This record addresses the following question: at which biaxial strain in the (0001) plane does the volume per atom of Sr3GeS (P3m1) reach 35.917 Å³, within 0.200 Å³? The answer is determined by calculations with PBEsol in GPAW. Calculations are available only at the following settings: 0, +1, +2 and +3 %.

At 0 %, the initial calculation yields 33.936 Å³. As stretching a crystal usually gives it more volume, and the value obtained so far was too low, the search continued with +2 %. The result was 35.445 Å³. From the last two points, a linear estimate puts the target at roughly +2.6 %. The nearest setting is +3 %, where the result is 36.606 Å³. The search ends without a match. Settings +2 % and +3 % are neighbours, and their results bracket 35.917 Å³, yet both fall outside the tolerance. Linear interpolation places the target at roughly +2.4 %. The nearest result is that of +2 %, namely 35.445 Å³.